The band gap of WMoSeS3 (P3m1) depends on the biaxial strain in the (0001) plane. The aim is a value of 0.45 eV, within 0.02 eV. The runs use PBE+D3(BJ) in GPAW 26.7.0. Calculations are available only at -1.6, -0.8, 0 and +0.8 %.

The first run is at 0 %. It gives 0.41 eV. The target is higher than this. To learn which way to go, a second run is made at -1.6 %. It yields 0.56 eV. The last two runs define a straight line. It meets the target at about -0.43 %. The next run is at -0.8 %, the nearest available setting, and gives 0.53 eV. The search ends without a match. The results for the adjacent settings -0.8 % and 0 % bracket the target of 0.45 eV. Both miss the tolerance. The nearer result is 0.41 eV, from 0 %. A straight line between them crosses the target at about -0.27 %.

All runs are collected in the following table. They appear in the order in which they were carried out.

```
strain (%)  band gap (eV)
0                    0.41
-1.6                 0.56
-0.8                 0.53
```